Our goal is a crystal with a formation energy of −0.68 eV/atom, within 0.06 eV/atom, chosen from 11 crystals that contain platinum. The calculations use PBE+U in VASP, and we run them for one candidate at a time. To guide the search, we can use the mean atomic mass, which is known for all candidates. Here it is:

| candidate | mean atomic mass (u) |
|---|---|
| EuIn4Pt4 (P6_3/mmc) | 154.62 |
| GdTbPt2Si4 (Immm) | 102.34 |
| EuGaPt (Pnma) | 138.92 |
| KFePtF5 (Imma) | 48.13 |
| Gd4Pt7Si2 (Pbam) | 157.75 |
| Gd2Al3Pt6 (R-3c) | 142.36 |
| RbNiPtF5 (Imma) | 54.28 |
| Sr2MnPt2O7 (P-42_1m) | 61.03 |
| Gd6GaPt2 (Immm) | 155.93 |
| EuPt4Ge12 (Im-3) | 106.11 |
| EuYPt (Pnma) | 145.32 |

Among crystals that contain platinum, a higher mean atomic mass mostly goes together with a higher formation energy, as earlier results show. This gives us a useful hint for choosing the next candidate.

The first candidate is Sr2MnPt2O7. Its formation energy comes out as −1.67 eV/atom.

Too low. So the next pick has a higher mean atomic mass. Gd2Al3Pt6, with 142.36 u, gives −1.03 eV/atom.

Since the value is too low, a crystal with a higher mean atomic mass is chosen next. This is Gd6GaPt2, with 155.93 u, and it gives −0.66 eV/atom.

This lies close enough to −0.68 eV/atom, so the search ends with this crystal after three runs.